### Finding the biaxial strain in the (010) plane at which Si3SnO8 (C2/m) attains a chosen strain normal to the plane

The aim here is to find at which biaxial strain in the (010) plane the strain normal to the plane of Si3SnO8 (C2/m) comes to 1.9 %, within 0.2 %. I answer this with rigid-ion Morse calculations in LAMMPS 22 Jul 2025. Calculations can be carried out only at the following settings: -2, -1, +1 and +2 %.

The first run, at +2 %, gave -1.5 %. Given that a crystal that is stretched in a plane usually gets thinner across it, and that the value so far was too low, the appropriate next setting was +1 %. At this setting I found -0.8 %. From a linear estimate through the last two points, the target should lie at roughly -2.9 %. I chose -2 % as the nearest available setting, which gave 1.8 %. The result agrees with the target within the tolerance, and the search was complete after three runs.